This search looks for the pressure at which LiCuCl2 (R-3m) reaches a lattice parameter c of 16.95 Å, within 0.06 Å. I ran the calculations with MACE-MPA-0 in MACE 0.3.16. I can only run calculations at the following settings: 0, 3, 6, 9 and 12 GPa.

At 12 GPa, the first result was 16.59 Å. At this point the result is too low. I know that pressure usually shortens the lattice parameters, so the next setting to try is 6 GPa. It gave 16.99 Å. The result lies within the tolerance of the target, so no further runs are needed.